Among 13 point defects in crystals that contain scandium, I searched for the one whose maximum gap near the Fermi level is 4.585 eV, with a tolerance of 0.100 eV. I calculated the maximum gap near the Fermi level for each candidate in turn using r2SCAN+rVV10 in the unnamed plane-wave code. I started from earlier calculations of the distance to the site's neighbours, which I collected for all candidates in this table:

\begin{tabular}{lrrr}
\hline
candidate & crystal structure & defect & mean distance to neighbours (Å) \\
\hline
YScGaN3 & P3m1 & Pb-doped, cell of 24 atoms & 2.38 \\
ScTaO4 & P2/c & Hf-doped, cell of 24 atoms & 2.09 \\
ScAl2In3N6 & P31m & Hg-doped, cell of 36 atoms & 2.24 \\
ScTaPb2O6 & Pmm2 & Bi-doped, cell of 40 atoms & 2.50 \\
ScVO4 & I4\_1/amd & Se-doped, cell of 36 atoms & 2.18 \\
ScAlInN3 & P-3m1 & Hf-doped, cell of 48 atoms & 2.21 \\
RbScO2 & P6\_3/mmc & Pb-doped, −4.5\% biaxial strain in the (0001) plane, cell of 32 atoms & 2.29 \\
SrSc2O4 & Cmcm & Pb-doped, cell of 42 atoms & 2.32 \\
ScInTe3 & Cmc2\_1 & Lu-doped, cell of 30 atoms & 3.02 \\
ScZrAgSe4 & Imma & Te-doped, cell of 56 atoms & 2.84 \\
ScAlGaInO6 & R3 & Hg-doped, cell of 40 atoms & 2.24 \\
YScInN3 & Imm2 & Sn-doped, cell of 54 atoms & 2.29 \\
YSc4AlN6 & C2 & 16.7\% C & 2.29 \\
\hline
\end{tabular}

Earlier results for point defects in crystals that contain scandium show that those with a larger distance to the site's neighbours mostly have a smaller maximum gap near the Fermi level. I used this to guide my choice.

The first candidate I calculated was Te-doped ScZrAgSe4, and its maximum gap near the Fermi level came out as 0.437 eV.

To bring the result up, I went to Se-doped ScVO4, which has a smaller distance to the site's neighbours (2.18 Å). Its result was 1.986 eV.

This was too low, so I chose a crystal with a smaller distance to the site's neighbours next: Hf-doped ScTaO4, whose distance to the site's neighbours is 2.09 Å. It gave 4.552 eV.

This crystal matches the target of 4.585 eV within the tolerance, which ended my search.